Runs with PBE+D3(BJ) in VASP are used to find the biaxial strain in the (001) plane at which TaInAs2Cl2 (Pm) reaches a strain normal to the plane of -0.25 %. A deviation of up to 0.06 % is accepted. The runs are limited to -1.6, -0.8, +0.8 and +1.6 %.

First run: at +1.6 %, the value is -0.58 %. The value so far is too low. We know that a crystal that is stretched in a plane usually gets thinner across it. This points to +0.8 % as the next setting. It gives -0.27 %. The tolerance is met, so the search ends. It took two runs in total.